We run the unnamed code with PBE at several values of the pressure until the density of HfSi2 (Cmcm) lies within 0.20 g/cm³ of 9.41 g/cm³. The setup permits runs at -2, -1, 0, 3, 7, 15, 30, 50, 75 and 100 GPa. No intermediate or further settings enter the calculation.

Starting at 100 GPa, we find 11.56 g/cm³.

The current value is too high. Since pressure raises the density, the search moves to 50 GPa, which gives 10.13 g/cm³.

A linear estimate from the last two runs places the target near 24.8 GPa. We run at 30 GPa, the closest setting available, and obtain 9.39 g/cm³.

With this result inside the tolerance around the target of 9.41 g/cm³, the search concludes after three runs.

The table below lists all runs described above, in the order in which we make them.

<table>
<tr><th>pressure (GPa)</th><th>density (g/cm³)</th></tr>
<tr><td>100</td><td>11.56</td></tr>
<tr><td>50</td><td>10.13</td></tr>
<tr><td>30</td><td>9.39</td></tr>
</table>